We search among 14 crystals of space group I-4 for one with an effective hole mass of 0.20 mₑ within 0.05 mₑ, computing one candidate after the other with GLLB-SC in GPAW 26.7.0. A relaxation with PBEsol provides the crystal structures used here.

Earlier calculations supply the minimum direct gap for all candidates. We list them in the table below.

| candidate | minimum direct gap (eV) |
|---|---|
| SiPbS4 | 2.0 |
| HfGe5N8 | 2.7 |
| WMoPb2O8 | 4.2 |
| Cd5Te4Se | 1.4 |
| Si4GeC5 | 3.2 |
| CdHgSnTe4 | 0.5 |
| HfTiS4 | 3.4 |
| SiSnS4 | 3.9 |
| MgCu2SnS4 | 1.5 |
| Al2CdTe4 | 2.9 |
| Zn5Te4Se | 2.1 |
| ZrHfSi2O8 | 7.8 |
| Al2HgTe4 | 2.1 |
| Si4PbC5 | 3.7 |

To choose candidates, we use a trend from earlier results: among crystals of space group I-4, a larger minimum direct gap mostly comes with a larger effective hole mass. First we compute SiPbS4 and find an effective hole mass of 0.72 mₑ. We need a smaller minimum direct gap and take CdHgSnTe4, with 0.5 eV. It returns 0.11 mₑ. A linear estimate from the last two results suggests a minimum direct gap of roughly 0.7 eV. The closest remaining candidate is Cd5Te4Se (1.4 eV), which yields 0.21 mₑ. This meets the target 0.20 mₑ, so this crystal is the one we look for. The search ends after three runs.